Target elastic constant C11 across crystals of space group P-6m2

Target: an elastic constant C11 of 196.58 GPa, within 6.00 GPa. Candidates: 12 crystals of space group P-6m2. Method: r2SCAN+rVV10 in the unnamed code, one candidate per run. From earlier calculations, the candidates have the following formation energies:

| candidate | formation energy (eV/atom) |
|---|---|
| WMoSe4 | -0.685 |
| W3MoO8 | -2.088 |
| ZrMoS4 | -1.265 |
| ScAlIn2O6 | -2.698 |
| W3MoS8 | -1.013 |
| W3MoSe8 | -0.650 |
| WMoSe2S2 | -0.861 |
| Cu2SeS | -0.145 |
| Y2ScAlO6 | -3.739 |
| RbPb2AsBr2 | -1.039 |
| CrMoS4 | -0.896 |
| Ni2SeS | -0.341 |

Within crystals of space group P-6m2, earlier results indicate that the elastic constant C11 is mostly lower where the formation energy is higher. This guides which candidate comes next.

The first run, on Ni2SeS, yields 181.06 GPa. The value falls short of the target, which points to a lower formation energy. W3MoSe8, with -0.650 eV/atom, gives 198.80 GPa. This crystal fits the target, and no further candidates are needed.